Our task is to find, among 11 films that contain platinum, a crystal whose maximum atomic spin moment is 1.98 μB, within 0.09 μB. We use PBEsol in SIESTA 5.4.2 and calculate one candidate after another.

Earlier calculations give us the density of states near the Fermi level of every candidate, listed here:

```
candidate        crystal structure                     film  DOS within 0.2 eV of the Fermi level (states/eV per atom)
Ni2PdPt(001)                     –   9 Å, Pt at the surface                                                       1.53
Ni2Pt(110)                       –   7 Å, Pt at the surface                                                       1.72
MnFeNiPt(11-20)                R3m                    8.0 Å                                                       1.06
NiPt(110)                        –   8 Å, Pt at the surface                                                       1.64
FeCo2Ni2Pt(001)                  –  10 Å, Fe at the surface                                                       1.02
FeNi2Pt(110)                  Pmmm                    4.2 Å                                                       1.02
Fe2NiPt(110)                  Pmmm                    8.5 Å                                                       0.86
FeCoPt(100)                   Imm2                    5.3 Å                                                       1.07
Fe2Co2NiPt(010)               Amm2                    3.6 Å                                                       1.38
FeNiPt(11-20)                 P3m1                    6.6 Å                                                       0.98
CoPt(001)                     P2/m                   19.4 Å                                                       1.12
```

Earlier results tell us something useful about films that contain platinum: when the density of states near the Fermi level is higher, the maximum atomic spin moment is mostly smaller. This guides which candidate we pick.

The first candidate is Ni2PdPt(001), which gives 0.80 μB. Too low. So we look for a lower density of states near the Fermi level and choose CoPt(001), at 1.12 states/eV per atom. Its result is 1.94 μB. This crystal meets the target of 1.98 μB, so no more candidates need to be checked. In total the search took two runs.